The objective is a volume per atom of 14.45 Å³ for NbRu6Mo (P4/mmm), to within 0.02 Å³, by adjusting the biaxial strain in the (001) plane. Each run is a rev-vdW-DF2 calculation in VASP 6.6.1. Calculations are available only at the following settings: 0, +1, +2 and +3 %.

The first run, at 0 %, gives 14.30 Å³. At this stage the result is too low. It is known that stretching a crystal usually gives it more volume. The search therefore moves to +2 %, where the value is 14.56 Å³.

Using a linear estimate from the last two runs, the target lies at about +1.2 %. The nearest available setting, +1 %, gives 14.44 Å³. The result agrees with the target of 14.45 Å³ within the tolerance, so no further runs are needed.